At which pressure does the band gap of Ca2LiLaTi4O12 (I4/mmm) reach 3.48 eV, to within 0.01 eV? Calculations with HSE06 in VASP answer the question. These calculations start from structures that had already been relaxed with LDA. The available runs cover 0, 4, 8 and 16 GPa and nothing in between.

The first run, at 0 GPa, gives 3.44 eV. With the first run at an extreme setting already falling short, the search can move in one direction only. It continues with 8 GPa and obtains 3.52 eV. The last two results, joined by a straight line, suggest about 4.0 GPa. At 4 GPa, the nearest setting on offer, the value is 3.48 eV. With the target reached within the tolerance, no further runs are needed. In total the search took three runs.